The question here is at which pressure the volume per atom of In2Pt10CS (Pmmm) reaches 15.65 Å³, within 0.02 Å³, and calculations with PBE in VASP are used to answer it. Runs are possible at no settings other than 0, 1.5, 3 and 6 GPa, so the question can be answered only to within the spacing of this set.

The search opens with a run at 0 GPa, which gives 15.77 Å³.

It is known that pressure lowers the volume per atom. With the current value too high, this fixes the side on which the search must continue, and the run with 1.5 GPa returned 15.65 Å³. That is close enough to 15.65 Å³, so no further run is needed.